# Setting the volume per atom of Bi2Te2Se (R-3m) by adjusting the strain along [11-20] under uniaxial stress

Target: a volume per atom of 34.49 Å³ for Bi2Te2Se (R-3m), within 0.02 Å³. The strain along [11-20] under uniaxial stress is varied in rVV10 runs with VASP 6.6.1. We can run at 0, +1.5, +3 and +4.5 % only.

Starting at 0 % gives 34.21 Å³. The value so far is too low. Since stretching a crystal usually gives it more volume, the next run uses +3 %, which gives 34.49 Å³. With this result inside the tolerance, the search is complete.